Picking a crystal by its density among crystals of two elements

The task: find, among 8 crystals of two elements, a crystal whose density is 4.46 g/cm³ within 0.20 g/cm³. We run B86bPBE in ABACUS, one candidate at a time.

The mean atomic mass of each candidate is already known and listed here.

| candidate | structure | mean atomic mass (u) |
|---|---|---|
| LiF | rock salt | 13.0 |
| PbTe | rock salt | 167.4 |
| MgO | rock salt | 20.2 |
| InP | zinc blende | 72.9 |
| HgTe | zinc blende | 164.1 |
| BaO | rock salt | 76.7 |
| ZnSe | zinc blende | 72.2 |
| GaAs | zinc blende | 72.3 |

We can use what is known for crystals of two elements. In earlier results, those with a higher mean atomic mass mostly had a higher density, so that is how we pick.

First up is LiF, which gives 2.55 g/cm³. The result falls short, so we pick InP, whose mean atomic mass is higher at 72.9 u. We get 4.59 g/cm³. The search stops with this crystal, since it is the one we were looking for.